## Searching crystals that contain silicon for a target density

Which of 14 crystals that contain silicon has a density of 3.2 g/cm³, within 0.2 g/cm³? We calculate the density for one candidate at a time, using MS2 in GPAW 26.7.0. Below is the known mean atomic mass for each candidate.

```
candidate,mean atomic mass (u)
Si7Ge8C (Cm),49.4
SiGe3 (P-4m2),61.5
Si4GeC3 (P-43m),27.6
BeSiAs2 (I-42d),46.7
Si7C (P-43m),26.1
CoNi2Si6 (I4/mmm),38.3
WSi2 (I4/mmm),80.0
LiAlSi (half-Heusler),20.7
TiSi2 (fluorite),34.7
SiGe7 (P-43m),67.1
Si3Ge (P-4m2),39.2
SiSn (P-3m1),73.4
Zr2HfCo6Si6 (C2/m),58.9
SiGe (wurtzite),50.4
```

Among crystals that contain silicon, a higher mean atomic mass mostly goes with a higher density. This is known from earlier results. It guided my choice.

The search begins with Si7C. Its density is 2.5 g/cm³. That value is too low. We move to a higher mean atomic mass and take TiSi2, whose mean atomic mass is 34.7 u. The result is 3.3 g/cm³. The value is close enough to 3.2 g/cm³. This crystal is the answer.